Matching the electron affinity of MgZnO2 (P4/mmm) to a target by changing the thickness of a film with (110) faces

The aim is to find the thickness of a film with (110) faces at which MgZnO2 (P4/mmm) has an electron affinity of 3.278 eV, to within 0.005 eV. Calculations use PBEsol in GPAW. Only the settings 4.2, 6.4, 8.5 and 10.6 Å can be used.

The search begins at 4.2 Å, which gives 3.378 eV. The starting setting was at the edge of the range, and its value is too high. So the search can only move one way. Next is 6.4 Å, with a result of 3.350 eV. The step helped but was not enough. A run further on, at 10.6 Å, gives 3.281 eV. This value is within the tolerance of the target. The search took three runs in total.